# Finding the wanted elastic constant C11 among crystals of two elements

This exercise looks for an elastic constant C11 of 131.51 GPa, within 10.00 GPa, among 14 crystals of two elements. Candidates are run one after the other with r2SCAN+SOC in VASP. The table below lists the volume per atom of each candidate from earlier calculations.

| candidate | structure | volume per atom (Å³) |
|---|---|---|
| YPt3 | Cu3Au type | 17.206 |
| Mg2Si | antifluorite | 21.115 |
| TlCl | rock salt | 33.067 |
| InF3 | ReO3 type | 17.800 |
| YSb | rock salt | 29.944 |
| InAs | wurtzite | 28.470 |
| InN | rock salt | 12.669 |
| ScIn3 | Cu3Au type | 22.711 |
| ScF3 | ReO3 type | 16.509 |
| TaP | I4_1md | 15.766 |
| ScAl3 | Cu3Au type | 17.051 |
| AlF3 | ReO3 type | 11.591 |
| Ge3As4 | P-43m | 23.315 |
| YBi | rock salt | 31.472 |

Among crystals of two elements, a larger volume per atom has mostly gone with a lower elastic constant C11 in earlier results. The search uses this to choose candidates.

Starting with InF3, we get 240.63 GPa.

This is too high, so the next candidate has a larger volume per atom: Ge3As4, with 23.315 Å³. It gives 91.92 GPa.

Drawing a straight line through the last two results gives a volume per atom of about 21.847 Å³ for the target. Next, then, is Mg2Si (21.115 Å³), with 129.29 GPa.

The result matches the target of 131.51 GPa, so this is the crystal sought. The search ends after three runs.